The task is to find a crystal with a minimum direct gap of 4.485 eV, within 0.060 eV, among 10 crystals that contain magnesium. Each candidate is calculated separately with HSE06@PBE in GPAW. The crystal structures had been relaxed beforehand with a different method, PBE. The following table gives the known mean atomic mass of each candidate.

| candidate | mean atomic mass (u) |
|---|---|
| MgZnO2 (R3m) | 30.4 |
| MgZn2CdTe4 (Pm) | 97.2 |
| MgCd2Se3 (P6_3mc) | 81.0 |
| CaMg2Sb2 (P-3m1) | 66.4 |
| BaSrMg4As4 (P-3m1) | 62.2 |
| Mg3CdTe4 (P-43m) | 87.0 |
| MgO (Pm-3n) | 20.2 |
| Mg3GeO4 (Cmmm) | 26.2 |
| Ca2Mg4Bi3As (Cm) | 87.9 |
| MgCdPb2O4 (Pm) | 76.9 |

Among crystals that contain magnesium, a higher mean atomic mass has in earlier results mostly gone together with a smaller minimum direct gap. The search draws on this tendency.

1. A first calculation for Mg3GeO4 gives a minimum direct gap of 3.361 eV.
2. Too low a result points to a crystal with a lower mean atomic mass. The choice is MgO, with 20.2 u. It yields 4.447 eV.

This value is close enough to the target of 4.485 eV. The search among the crystals ends here.